Using PBEsol in Quantum ESPRESSO, we search for the pressure at which the elastic constant C11 of SiC (wurtzite) equals 513.5 GPa, give or take 2.0 GPa. Since calculations could be done at 0, 2, 4 and 6 GPa only, the question must be answered among these values.

At 0 GPa, the starting point, the result is 504.2 GPa.

Too low at the outermost setting: the remaining candidates all lie on one side. Moving to 2 GPa, we obtain 514.6 GPa.

This is within the tolerance, so the search ends here.